# Finding the pressure that gives Si3N4 (P6_3/m) a target lattice parameter c

The question here is which pressure brings the lattice parameter c of Si3N4 (P6_3/m) to 2.9155 Å within 0.0020 Å, and we address it with PBE+D3(BJ) in SIESTA 5.4.2. Runs were possible at 0, 3, 6 and 9 GPa and at no other settings, which limits the question to these points.

At 3 GPa, the initial run gives 2.9056 Å.

The value so far was too low. Because pressure usually shortens the lattice parameters, the next run used 0 GPa, which gave 2.9167 Å.

The result falls within the tolerance, which ends the search after two runs.